Which pressure gives GaN (wurtzite) a lattice parameter a of 3.109 Å, to within 0.004 Å? PET-MAD-S 1.6 runs in UPET settle this. Only the settings 0, 4, 8 and 16 GPa are available for runs.

A first run at 0 GPa yields 3.182 Å. So far the value is too high, and pressure usually shortens the lattice parameters. Hence the next run uses 8 GPa. Result: 3.141 Å. The last two runs give a linear estimate of about 14.2 GPa. At 16 GPa, the nearest available setting, the result is 3.107 Å. This lies within the tolerance of the target, so no further run is needed. Total: three runs.